This search targets a density of states near the Fermi level of 0.592 states/eV per atom, within 0.020 states/eV per atom, among 9 films that contain cobalt. Each candidate is calculated separately with PBEsol in GPAW.

Previous calculations provide the following values of mean nearest-neighbour distance for the candidates:

```
candidate	crystal structure	film	mean nearest-neighbour distance (Å)
CoPt(111)	–	8 Å, Pt at the surface	2.43
Al3Co2(100)	C2/m	11.1 Å	2.37
CoP(100)	–	8 Å, P at the surface	2.18
Co2Pd(110)	–	7 Å, Pd at the surface	2.40
SrCo2As2(101)	I4/mmm	3.7 Å	2.41
Al4Co3Ru(110)	P4/mmm	4.1 Å	2.45
Al2CoCu(100)	Pmn2_1	4.1 Å	2.39
CsCoCuS2(100)	I-4m2	7.7 Å	2.45
TaCo3(0001)	R-3m	16.4 Å	2.47
```

Guided by earlier results for films that contain cobalt, in which the density of states near the Fermi level is mostly higher where the mean nearest-neighbour distance is larger, the search proceeds accordingly.

The search begins with CsCoCuS2(100). Its calculated density of states near the Fermi level is 0.653 states/eV per atom. To lower the result, the search moves to a smaller mean nearest-neighbour distance with SrCo2As2(101) (2.41 Å), which gives 0.842 states/eV per atom. The result for SrCo2As2(101) moved away from the target, against the rule of thumb, so mean nearest-neighbour distance does not account for everything. Since the value lies above the target, we choose Al3Co2(100), a crystal with a smaller mean nearest-neighbour distance (2.37 Å). It returns 0.591 states/eV per atom. No further candidates need to be examined, since this crystal meets the tolerance.